This search aims to find the strain along [1-100] under uniaxial stress at which Al6GaP7 (R3m) attains a minimum direct gap of 2.023 eV, to within 0.020 eV, using revPBE calculations in SIESTA 5.4.2. Only the settings 0, +1, +2 and +3 % were available for the calculations, and any answer must be drawn from them.

The search opens with a run at 0 %, which gives 2.212 eV. With the first run at a limit of the range and its value too high, the search could move in one direction only. It turned next to +2 %, and the result was 2.018 eV.

This lies within the tolerance, so the search ends here. Between the calculated points, a value of exactly 2.023 eV would correspond to about +1.95 %.